Which of the crystals of space group Pnnm that contain nitrogen has the wanted mean nearest-neighbour distance

Target: a mean nearest-neighbour distance of 2.118 Å, within 0.020 Å. Candidates: 13 crystals of space group Pnnm that contain nitrogen. Each is calculated in turn with PET-MAD-S 1.6 in UPET. For every candidate the mean atomic mass is known in advance:

```
candidate  mean atomic mass (u)
RuMoN2                     56.3
CN                         13.0
SiN                        21.0
TaMoN2                     76.2
NbMoN2                     54.2
Zr2CN                      52.1
HfMoN2                     75.6
Ti2CN                      30.4
VMoN2                      43.7
ZrMoN2                     53.8
Hf2CN                      95.7
TiMoN2                     43.0
WMoN2                      77.0
```

Earlier results for crystals of space group Pnnm that contain nitrogen suggest that a higher mean atomic mass usually comes with a larger mean nearest-neighbour distance. The search uses this.

The search starts with Zr2CN, which gives 2.308 Å.

The last result is too high. A lower mean atomic mass points to Ti2CN (30.4 u), which gives 2.130 Å.

A match. Search finished after two runs.